The question is at which biaxial strain in the (0001) plane the mean nearest-neighbour distance of MnNiO3 (R-3) reaches 1.8792 Å, within 0.0020 Å. I answer it with PBEsol calculations in VASP. Keep in mind that the setup allows -0.8, 0, +0.8 and +1.6 % and nothing else.

The first run, at 0 %, gives 1.8761 Å. At this point the result is too low, and stretching a crystal usually moves its atoms apart. That points to +1.6 %, and the run there gives 1.8920 Å. The results at 0 % and +1.6 % lie on either side of the target, so +0.8 % is next. It gives 1.8841 Å. Although 1.8792 Å falls between the results for the neighbouring settings 0 % and +0.8 %, neither of them comes within the tolerance, so the search ends without a match. Of the two, 0 % comes closest with 1.8761 Å, and interpolating linearly between them puts the target near +0.31 %.